We searched for the biaxial strain in the (001) plane at which B2PN (P-4m2) had a volume per atom of 8.436 Å³, allowing a deviation of 0.020 Å³. All runs used PBEsol in VASP 6.6.1. We could only run calculations at -2.4, -1.6, -0.8 and 0 %, so we limited the search to these settings.

The first run, at 0 %, gave 8.608 Å³. We were too high at this stage. Since stretching a crystal usually gives it more volume, we moved to -1.6 %, on the side that should correct this. That run gave 8.397 Å³. The target lay between the results at -1.6 % and 0 %, so we tried -0.8 %, which lies between them. It gave 8.503 Å³. No available setting gave a value within the tolerance. The target of 8.436 Å³ was between the results for -1.6 % and -0.8 %, and since these two were neighbours, there was nothing left to test between them. We recorded -1.6 % as the closest, with 8.397 Å³, and noted that a straight line between the two results crossed the target at about -1.31 %.